Screening crystals that contain silver by phonon-limited resistivity at 300 K

Using PBEsol in the unnamed code, I calculate the phonon-limited resistivity at 300 K of one candidate at a time until one of 9 crystals that contain silver reaches 7.0 μΩ cm, within 0.4 μΩ cm.

The following table lists the Drude plasma energy for every candidate, as known from earlier calculations.

| candidate | Drude plasma energy (eV) |
|---|---|
| TiAl2Ag (P-6m2) | 3.744 |
| Ag2AuSb (P-3m1) | 7.740 |
| In4AgAu (P4/mmm) | 7.460 |
| AlAg (R-3m) | 8.079 |
| Nb3Ag (Cmmm) | 5.690 |
| ZrAg (P4/nmm) | 4.591 |
| AgAu5 (R32) | 8.051 |
| InAg2Au (P-6m2) | 7.112 |
| Al2Cu3Ag (P3m1) | 7.252 |

I choose the next candidate using a trend from earlier results: in crystals that contain silver, a higher Drude plasma energy mostly comes with a lower phonon-limited resistivity at 300 K.

My first calculation is for TiAl2Ag, and it gives 23.3 μΩ cm. Too high, so the next candidate should have a higher Drude plasma energy. I pick Ag2AuSb, with 7.740 eV, which gives 13.5 μΩ cm. Since the value is too high, I choose a crystal with a higher Drude plasma energy, namely AlAg at 8.079 eV. Its result is 7.1 μΩ cm. So this is the crystal the search was after, and I stop here.